This exercise finds the biaxial strain in the (0001) plane giving Cd4Te3Se (P3m1) a minimum direct gap of 0.267 eV, within 0.008 eV. All runs are PBEsol calculations in VASP 6.6.1. The choice of settings is limited to -2, -1, 0, +1 and +2 %.

The search begins at 0 %, with a result of 0.322 eV. Too high, but a single point does not tell the direction. The second run, at -2 %, gives 0.253 eV. Between -2 % and 0 % the target must be reached, so -1 % comes next. It gives 0.291 eV. Both neighbouring settings, -2 % and -1 %, miss the tolerance, although the target of 0.267 eV lies between their results. The search therefore reports -2 % as the closest, with 0.253 eV. Interpolating linearly between the two results gives an estimate of about -1.6 %.